## Finding the strain along [100] under uniaxial stress at which MnFe2Ni5Pt4 (Pmmm) reaches a given density

Consider MnFe2Ni5Pt4 (Pmmm). Calculations with SevenNet-l3i5 in SevenNet are used to find the strain along [100] under uniaxial stress at which its density equals 13.290 g/cm³, to within 0.006 g/cm³. Only the settings -2, -1, 0, +1 and +2 % are open to calculation, so the search proceeds over this list alone.

Starting at 0 %, we find 13.235 g/cm³. So far the value is too low. Since stretching a crystal usually lowers its density, the next setting should lie on the side that corrects this, and we therefore try -1 %, which gives 13.261 g/cm³. From a linear estimate through the last two runs, the target should lie near -2.1 %. The closest setting on offer is -2 %, which gives 13.286 g/cm³. That is close enough to 13.290 g/cm³ to meet the tolerance, and the search is therefore finished.